We are looking for a crystal among 10 crystals that contain aluminium whose minimum direct gap is 0.5 eV, to within 0.1 eV. Each candidate is calculated with revPBE+D3(BJ) in CP2K 2026.2, one after the other.

To guide the choice, the table gives the mean atomic mass of every candidate, which we already have.

| candidate | structure | mean atomic mass (u) |
|---|---|---|
| Al2AsP | R3m | 40.0 |
| Al3Ga2As3P2 | Imm2 | 50.7 |
| AlGa2InO6 | R3 | 37.7 |
| AlN | WC type | 20.5 |
| AlIn2N3 | P-3m1 | 49.8 |
| AlN | P6_3/mmc | 20.5 |
| Al2SbP | R3m | 51.7 |
| GaAl3As4 | P-43m | 56.3 |
| LaAlO3 | cubic perovskite | 42.8 |
| CaAlSiH | P3m1 | 24.0 |

Earlier results for crystals that contain aluminium show that those with a higher mean atomic mass mostly have a smaller minimum direct gap. We use this to guide the choice of candidates.

A first run for AlIn2N3 yields 1.1 eV. Since the value is too high, we picked Al2SbP, which has a higher mean atomic mass of 51.7 u. The result is 0.5 eV. This crystal meets the target within the tolerance, so no further candidates were needed after two runs.